**Finding the pressure that gives CaZrAl2O6 (R32) the wanted mean nearest-neighbour distance**

For CaZrAl2O6 (R32), the mean nearest-neighbour distance should come to 1.9288 Å, within 0.0007 Å, and the task is to find the pressure that does this. Calculations are made with PBEsol in Quantum ESPRESSO 7.5. The calculations can be set up at 0, 1.5, 3 and 4.5 GPa, and at no other settings.

The first run, at 0 GPa, gives 1.9331 Å. The value so far is too high. Since pressure usually brings the atoms closer together, the next run moves to 3 GPa, which gives 1.9243 Å. The straight line through the two latest points crosses the target at roughly 1.5 GPa. At 1.5 GPa, the nearest setting, the value is 1.9286 Å. That is close enough to the target of 1.9288 Å, and the search stops after three runs.